Controlling the in-plane stress of AlIn2Sb2As (P3m1) through the biaxial strain in the (0001) plane

The question is at which biaxial strain in the (0001) plane the in-plane stress of AlIn2Sb2As (P3m1) reaches 0.77 GPa, within 0.20 GPa. Calculations with PBEsol in the unnamed code provide the answer. Calculations are available only at -1.6, -0.8, +0.8 and +1.6 %, so the search is confined to these settings.

The value obtained at -0.8 %, the starting point, is -0.79 GPa. It is known that more stretching needs more tensile stress. As the result so far was too low, the search continued with +0.8 %, yielding 0.76 GPa. That result falls within the tolerance, which brought the search to an end.